**Crystals of space group R-3: search for a set minimum optical phonon frequency**

The aim was to find which of 11 crystals of space group R-3 had a minimum optical phonon frequency of 104 cm⁻¹, within 5 cm⁻¹. The minimum optical phonon frequency was calculated with PET-MAD-S 1.6+D3(BJ) in UPET 0.3.1, one candidate at a time. Values of the mean nearest-neighbour distance, taken from earlier calculations, were available for all candidates and are listed below.

<table>
<tr><th>candidate</th><th>mean nearest-neighbour distance (Å)</th></tr>
<tr><td>NaTaO3</td><td>2.00</td></tr>
<tr><td>Na2MoSnO6</td><td>2.00</td></tr>
<tr><td>LiAsCl6</td><td>2.31</td></tr>
<tr><td>AlGaO3</td><td>1.87</td></tr>
<tr><td>LiAsH6</td><td>1.65</td></tr>
<tr><td>InGeTe3</td><td>2.63</td></tr>
<tr><td>Ba3WO6</td><td>2.14</td></tr>
<tr><td>Mg3WO6</td><td>1.94</td></tr>
<tr><td>MgSbSe3</td><td>2.55</td></tr>
<tr><td>KTaO3</td><td>2.07</td></tr>
<tr><td>LiTaO3</td><td>1.95</td></tr>
</table>

Since earlier results for crystals of space group R-3 had mostly paired a larger mean nearest-neighbour distance with a lower minimum optical phonon frequency, this relation was used to pick the next candidate.

First, LiAsH6 was calculated, giving 258 cm⁻¹. The value lay above the target. LiAsCl6, with a larger mean nearest-neighbour distance of 2.31 Å, was calculated next and gave 89 cm⁻¹. Following a straight line through the two latest results, the target lay at a mean nearest-neighbour distance of about 2.25 Å. Ba3WO6, at 2.14 Å, was the nearest of those left and gave 66 cm⁻¹. Against the rule of thumb, the result for Ba3WO6 lay further from the target than before. The mean nearest-neighbour distance thus did not account for everything, and the search proceeded. Since the value was below the target, the search moved to a smaller mean nearest-neighbour distance with LiTaO3, at 1.95 Å, which gave 111 cm⁻¹. A result that high called for a larger mean nearest-neighbour distance. The next candidate, NaTaO3, with a mean nearest-neighbour distance of 2.00 Å, gave 104 cm⁻¹. The result matched the target of 104 cm⁻¹ within the tolerance, so this crystal was the one sought.